## Setting the share of Ga replaced by Al for a target mean nearest-neighbour distance in Ga2PN (Cm)

Calculations with HSE06 in VASP are used to find the share of Ga replaced by Al at which the mean nearest-neighbour distance of Ga2PN (Cm) comes to 2.040 Å, within 0.002 Å. The available runs cover 0, 37.5, 62.5, 87.5 and 100 % and nothing in between.

Starting from 0 %, the calculation gives 2.060 Å.

The search began at one boundary of the settings, where the value proved too high. Moving to the only side left, it tries 37.5 % and finds 2.039 Å.

The value meets the target of 2.040 Å within the tolerance. The search is complete after two runs.